For AlCuAsBr (I2_12_12_1), the biaxial strain in the (001) plane is sought at which its density comes to 3.91 g/cm³, within 0.01 g/cm³, by means of PBE calculations performed with VASP. Calculations are available only at -1.6, -0.8, 0, +0.8 and +1.6 %, so the answer can be given only in terms of these settings.

Starting at +1.6 %, the first run returns 3.88 g/cm³. The present value is too low. Given that stretching a crystal usually lowers its density, the appropriate step is towards +0.8 %, and the run at that setting returned 3.91 g/cm³. This lies within the tolerance of the target, and the search therefore ends here.